### Setting the transverse strain of GaP (zinc blende) through the strain along [001] under uniaxial stress

The goal is a transverse strain of 0.262 % for GaP (zinc blende), within 0.050 %. We look for the strain along [001] under uniaxial stress that gives it. The runs use LDA in SIESTA 5.4.2. The catch is that runs exist for -1.6, -0.8, +0.8 and +1.6 % and for nothing in between.

The first run is at +0.8 %. It gives -0.242 %. Right now we are too low. From physics, a crystal that is stretched in one direction usually shrinks across it. So the next run should use -1.6 %. That run gives 0.504 %. Use the last two points for a linear estimate. That gives about -0.82 %. The available setting nearest to it is -0.8 %, with 0.248 %. That is close enough to the target. The search took three runs.